Which of 11 crystals of space group Cm has a Debye temperature of 201 K, within 40 K? The Debye temperature is calculated for one candidate at a time with LDA in the unnamed code.

The table lists the volume per atom of every candidate, taken from earlier calculations.

| candidate | volume per atom (Å³) |
|---|---|
| B4PN3 | 7.1 |
| Li3PSe3S | 20.6 |
| Mg2HgSeS2 | 23.8 |
| Si7Ge3 | 20.3 |
| HfTi2Pb3O9 | 12.6 |
| Li3PSeS3 | 19.0 |
| ScAlGa2O6 | 10.4 |
| Si7Ge3SnC5 | 14.0 |
| Zn2HgSeS2 | 21.3 |
| B2PN | 8.4 |
| B4P3N | 9.9 |

Earlier results for crystals of space group Cm show that those with a larger volume per atom mostly have a lower Debye temperature. This guides the choice among the candidates. We begin with Li3PSeS3. Its Debye temperature comes out as 278 K. The result is above the target. We turn to Si7Ge3, whose volume per atom is larger at 20.3 Å³, and obtain 511 K. For Si7Ge3 the value went the wrong way, although the rule of thumb suggested otherwise. The volume per atom alone does not decide the outcome. To lower the result, we choose Mg2HgSeS2, whose volume per atom of 23.8 Å³ is larger. The calculation gives 224 K. The result for Mg2HgSeS2, 224 K, meets the target of 201 K after three runs.